The question was which of 14 crystals that contain boron had an effective electron mass of 0.315 mₑ, within 0.020 mₑ. We calculated the effective electron mass one candidate at a time, with PBEsol in VASP. Here is the band gap for each candidate, as known from earlier calculations.

```json
[
  {"candidate": "LiAgB2Te4 (I-4)", "band gap (eV)": 1.34},
  {"candidate": "ScAl4BN6 (P3m1)", "band gap (eV)": 2.33},
  {"candidate": "Mg2BeB2O6 (Pnn2)", "band gap (eV)": 5.71},
  {"candidate": "AgGeBO4 (I-4)", "band gap (eV)": 1.56},
  {"candidate": "Mg2VBO6 (R3)", "band gap (eV)": 2.92},
  {"candidate": "BaGaBO3F2 (P6_3/m)", "band gap (eV)": 5.21},
  {"candidate": "B5Sb3As2 (Imm2)", "band gap (eV)": 0.55},
  {"candidate": "KBe2BCl2O3 (R32)", "band gap (eV)": 5.65},
  {"candidate": "Rb2KTa3B2O12 (Amm2)", "band gap (eV)": 2.64},
  {"candidate": "Al2B3N5 (R3m)", "band gap (eV)": 2.56},
  {"candidate": "Al3Ga2BAs6 (P31m)", "band gap (eV)": 0.60},
  {"candidate": "Sc6Al3GaB2N12 (P31m)", "band gap (eV)": 2.24},
  {"candidate": "B4Sb2AsP (Cm)", "band gap (eV)": 0.57},
  {"candidate": "Al2GaB3N6 (P3m1)", "band gap (eV)": 3.43}
]
```

Earlier results for crystals that contain boron showed that those with a larger band gap mostly had a larger effective electron mass. We used that to guide the choice.

1. The first candidate was LiAgB2Te4, and its effective electron mass came out as 0.731 mₑ.
2. To bring the value down, the next pick had a smaller band gap. It was B5Sb3As2, whose band gap was 0.55 eV, and the result was 0.297 mₑ.

So B5Sb3As2 met the target, at 0.297 mₑ.